Runs with PBEsol in GPAW are used to find the biaxial strain in its plane at which the band gap of HfPtSe2S2 (single layer) equals 0.61 eV within 0.01 eV. Calculations are available only at the following settings: 0, +0.8, +1.6 and +3.2 %.

Starting at 0 %, the run gives 0.52 eV. Starting at an extreme setting gave a value below the target. The remaining candidates therefore all lie on one side, and +0.8 % is tried next. The result is 0.56 eV. A straight line through the last two runs reaches the target at about +1.80 %. The nearest available setting is +1.6 %, which gives 0.61 eV. That falls within the tolerance, which ends the search. It took three runs in total.